You vary the share of Zr replaced by Pt for Zr3Se2S4 (single layer) until its band gap comes to 1.14 eV within 0.02 eV. The calculations run in VASP 6.6.1 with PBE. You can run the calculation only at 0, 33.3, 66.7 and 100 %.

The search begins at 100 %, which gives 1.61 eV. The first value is too high, and the setting behind it already lies at the edge of the range. The remaining candidates all lie on one side, and 33.3 % comes next. It yields 1.10 eV.

Between 33.3 % and 100 % the value crosses the target, so 66.7 % comes next. It gives 1.15 eV. This lies within the tolerance, so the search stops.